Adjusting the biaxial strain in the (0001) plane until W3Mo5N8 (P-6m2) has the required volume per atom

I looked for the biaxial strain in the (0001) plane at which the volume per atom of W3Mo5N8 (P-6m2) hits 9.594 Å³ (tolerance 0.020 Å³), using MACE-MPA-0 in MACE. Runs are only available at -2.25, -1.5, -0.75 and 0 %.

A first run at 0 % gives 9.924 Å³. The value is too high, and since stretching a crystal usually gives it more volume, the next run uses -1.5 %. It gives 9.710 Å³. Drawing a straight line through the last two results gives about -2.31 %. At -2.25 %, the closest setting, the result is 9.604 Å³. That is close enough, so the search stops after three runs.